Exercise: screening films that contain aluminium for a chosen ionisation energy

Among 10 films that contain aluminium, which one has an ionisation energy of 6.12 eV, within 0.06 eV? I find out with LDA calculations in CP2K 2026.2, one crystal at a time. All calculations start from structures relaxed with another method, PBEsol. From earlier calculations I already know the band gap of every candidate:

| candidate | crystal structure | film | band gap (eV) |
|---|---|---|---|
| ScAlO3(11-20) | R3c | 5.1 Å | 3.486 |
| AlGaInSb2P(110) | C222_1 | 17.2 Å | 0.745 |
| Ga3AlAs4(11-20) | R3m | 10.0 Å | 0.699 |
| AlGa2InSb4(11-20) | P3m1 | 4.4 Å | 1.340 |
| ScAlN2(11-20) | P3m1 | 5.0 Å | 1.756 |
| YAlN2(11-20) | R-3m | 9.6 Å | 1.318 |
| GaAlN2(100) | Pmn2_1 | 6.3 Å | 2.317 |
| Al4InAs2P3(100) | Imm2 | 6.0 Å | 0.229 |
| Ga3AlN4(11-20) | P3m1 | 7.9 Å | 1.904 |
| Al2PN(11-20) | P3m1 | 5.2 Å | 1.326 |

I choose the candidates using a trend from earlier results: among films that contain aluminium, the ionisation energy is mostly higher where the band gap is larger.

My first calculation is for AlGa2InSb4(11-20), which gives 5.30 eV. Too low. The next candidate should have a larger band gap, so I pick GaAlN2(100) (2.317 eV), which gives 6.16 eV. That fits 6.12 eV within the tolerance, and the search ends after two runs.